Here is the search for a maximum zone-centre phonon frequency without LO shift of 485.6 cm⁻¹, within 30.0 cm⁻¹, among 10 crystals of three elements. Each candidate was calculated in turn with PBEsol in VASP 6.6.1.

The table below collects the mean nearest-neighbour distance of the candidates from earlier calculations.

\begin{tabular}{lr}
\hline
candidate & mean nearest-neighbour distance (Å) \\
\hline
Zn2AuGe (F-43m) & 2.774 \\
GaB2N3 (Imm2) & 1.621 \\
CePdSn (half-Heusler) & 2.868 \\
SrWS4 (I4\_1/a) & 2.337 \\
MgHgO2 (R3m) & 2.028 \\
B3AsN2 (I-4m2) & 1.699 \\
HfMoSi (P3m1) & 2.529 \\
RbHgBr3 (cubic perovskite) & 2.989 \\
CuCrO2 (R-3m) & 1.870 \\
CuAg2Sn (P3m1) & 2.724 \\
\hline
\end{tabular}

For crystals of three elements, previous results suggest that the mean nearest-neighbour distance and the maximum zone-centre phonon frequency without LO shift mostly move in opposite directions. Candidates with a larger mean nearest-neighbour distance should therefore have a lower maximum zone-centre phonon frequency without LO shift, and I chose on that basis. I started with CuAg2Sn, which gave 196.4 cm⁻¹. The value was below the target. Going to a smaller mean nearest-neighbour distance meant SrWS4, at 2.337 Å, which gave 474.2 cm⁻¹. Since this is within the tolerance, this crystal is the answer, found after two runs.